We seek a crystal with a Debye temperature of 603.6 K, within 8.0 K, among 9 crystals of space group I-4m2. Each candidate is calculated in turn with PET-OMAD-S, using UPET 0.3.1.

The starting point is the mean nearest-neighbour distance of each candidate, taken from earlier calculations. The table lists them.

<table>
<tr><th>candidate</th><th>mean nearest-neighbour distance (Å)</th></tr>
<tr><td>Mg2ZnTe3</td><td>2.7156</td></tr>
<tr><td>Zn4BeS5</td><td>2.2605</td></tr>
<tr><td>Al3Sb2As</td><td>2.5763</td></tr>
<tr><td>Ga3Sb2As</td><td>2.5638</td></tr>
<tr><td>Al2InN3</td><td>1.9478</td></tr>
<tr><td>AlGa2AsP2</td><td>2.3807</td></tr>
<tr><td>Si4Ge5Pb</td><td>2.4386</td></tr>
<tr><td>Ga3AsN2</td><td>2.0631</td></tr>
<tr><td>In3Sb2As</td><td>2.7414</td></tr>
</table>

Earlier work on crystals of space group I-4m2 links the mean nearest-neighbour distance to the Debye temperature inversely. Where the mean nearest-neighbour distance is larger, the Debye temperature mostly falls. This guides the selection. The first candidate is In3Sb2As. Its Debye temperature comes out as 203.8 K. The value falls short of the target, so the search moves to a smaller mean nearest-neighbour distance. The next candidate, Al2InN3, has 1.9478 Å. It yields 600.2 K. This is the crystal that was looked for. No further candidate needs to be examined.